The workflow varies the thickness of a film with (110) faces for Rb2Se (antifluorite). It stops when the calculated electron affinity is within 0.008 eV of 1.517 eV. All runs use r2SCAN in the unnamed code. Calculations are restricted to the settings 5.7, 11.5, 17.2 and 23 Å.

The first run is at 5.7 Å. It gives 1.195 eV. With 11.5 Å, the second run gives 1.429 eV. It is chosen because the first run, made at the end of the range, gave a value that is too low. Only one side of the range was left to search. The last step went in the right direction but not far enough. The next run goes further, to 17.2 Å. It gives 1.491 eV. The direction was right, but the step was too small. A run at 23 Å, further along, follows. The result is 1.512 eV. This meets the tolerance. The workflow ends the search.